The lattice parameter a of V12AlSn3 (Pmmm) depends on the pressure. Runs with PBE in VASP are used to find where it comes to 4.8375 Å, within 0.0080 Å. Runs can only be done at 0, 5, 10 and 20 GPa. Nothing in between is available.

The search begins at 5 GPa, with a result of 4.8801 Å. So far the result is too high. It is known that pressure usually shortens the lattice parameters. This points to 10 GPa as the next setting, and it gives 4.8406 Å. This lies within the tolerance, and the search ends.